The question is which of 10 crystals of space group R-3 that contain fluorine has a refractive index of 1.79 within 0.02. To answer it, we calculate the refractive index with PBE in Quantum ESPRESSO, taking the candidates one by one. The table below gives the band gap of every candidate, taken from earlier calculations.

| candidate | band gap (eV) |
|---|---|
| NaAsF6 | 4.85 |
| RbAsF6 | 4.95 |
| CaPtF6 | 2.54 |
| CaSnF6 | 5.39 |
| LiAsF6 | 4.74 |
| KAsF6 | 5.02 |
| InTlF6 | 2.63 |
| CdPtF6 | 2.05 |
| CaPdF6 | 2.02 |
| ZnPtF6 | 1.97 |

Among crystals of space group R-3 that contain fluorine, a larger band gap has mostly gone together with a lower refractive index in earlier results. We use this trend to decide which candidate to try next.

Beginning with InTlF6, we find a refractive index of 1.61. To raise the result, a candidate with a smaller band gap is selected: ZnPtF6 (1.97 eV), giving 1.79. This crystal thus meets the target of 1.79 within the tolerance, and the search is complete after two runs.